At which strain along [001] under uniaxial stress does the density of CsCdF3 (cubic perovskite) reach 5.534 g/cm³, within 0.007 g/cm³? Calculations with r2SCAN in VASP 6.6.1 answer this. The available settings are limited to 0, +1.2, +2.4 and +3.6 %.

Starting at +1.2 % gives a value of 5.521 g/cm³.

It is known that stretching a crystal usually lowers its density. The value so far being too low, 0 % was chosen next and gave 5.555 g/cm³. The target of 5.534 g/cm³ falls between the results of the neighbouring settings 0 % and +1.2 %. No setting lies between them, and neither result is within the tolerance. +1.2 % gives the closest value, 5.521 g/cm³. Linear interpolation estimates the crossing at about +0.7 %.